Among 11 crystals that contain gallium, one with a band gap of 1.425 eV (tolerance 0.060 eV) is sought. Each candidate is calculated in turn at the revTPSS level in VASP. All calculations used geometries relaxed beforehand with r2SCAN. Candidates and their known mean atomic masses:

| candidate | mean atomic mass (u) |
|---|---|
| AlGa4Sb2As3 (R3m) | 77.4 |
| AlGaBiN (Pmm2) | 79.9 |
| Al2Ga3InSb6 (Cm) | 92.4 |
| Al2Ga3InAs6 (Cm) | 69.0 |
| AlGaIn4Sb6 (Pm) | 107.2 |
| Al2Ga3InP6 (Cm) | 47.0 |
| GaIn3Sb4 (R3m) | 112.7 |
| Ga3SbAs2 (I-4m2) | 80.1 |
| GaIn4Sb3As2 (Cm) | 104.4 |
| Al2Ga3InN6 (Cm) | 38.5 |
| Sc3GaO6 (R3) | 30.1 |

The selection uses a trend from earlier results for crystals that contain gallium: where the mean atomic mass is higher, the band gap is mostly smaller. Ga3SbAs2 is calculated first and gives 0.179 eV. Below target. Next is Al2Ga3InP6, with a lower mean atomic mass (47.0 u). Result: 1.451 eV. This crystal is the one sought, and the search ends.